At which biaxial strain in the (0001) plane does the volume per atom of SrAg4SbP (R3m) come to 21.86 Å³, within 0.04 Å³? I used PET-OMat-S calculations in UPET to find out. My runs can be set up at -3, -2, -1 and 0 % and nowhere else.

At 0 %, the first run gives 22.12 Å³. So far the value is too high. Since stretching a crystal usually gives it more volume, I moved to -1 %, which gives 21.85 Å³. I accepted this value, since it lies within the tolerance, and made no further runs. Between the runs, an interpolation puts exactly 21.86 Å³ at about -0.96 %.